We calculate the minimum direct gap of 10 crystals of space group R-3 one by one with LDA (VWN) in FLEUR until one reaches 5.6 eV within 0.1 eV. The crystal structures come from an earlier relaxation with r2SCAN. Below, we list the mean atomic mass of each candidate, available before the search.

| candidate | mean atomic mass (u) |
|---|---|
| Al3GaO6 | 25 |
| La2MgSiO6 | 43 |
| La2MgTiO6 | 45 |
| La2MgGeO6 | 47 |
| CdTiO3 | 42 |
| NaAsF6 | 26 |
| Ba2LaTaO6 | 69 |
| NbGaF6 | 35 |
| NaSbF6 | 32 |
| ScAl3O6 | 22 |

For crystals of space group R-3, earlier results show that the minimum direct gap mostly falls as the mean atomic mass rises, with a higher mean atomic mass giving a smaller minimum direct gap. This steers the search.

We start with NaSbF6, which gives 5.2 eV.

To bring the value up, we take NaAsF6, a crystal with a lower mean atomic mass of 26 u. The result is 5.6 eV.

This crystal is the one the search looks for, so it ends here.